The aim is to find the pressure that gives SiO2 (C2) a lattice parameter a of 7.40 Å, to within 0.06 Å. We run calculations with PBE in VASP to find it. The runs are limited to 0, 2.5, 5 and 10 GPa.

The first run is at 0 GPa. It gives 7.66 Å. The value so far is too high. We know that pressure usually shortens the lattice parameters. So the next run used 5 GPa. It gave 7.38 Å. This is within the tolerance of the target, so the search ends. If we interpolate between the runs, the value would be exactly 7.40 Å at about 4.64 GPa.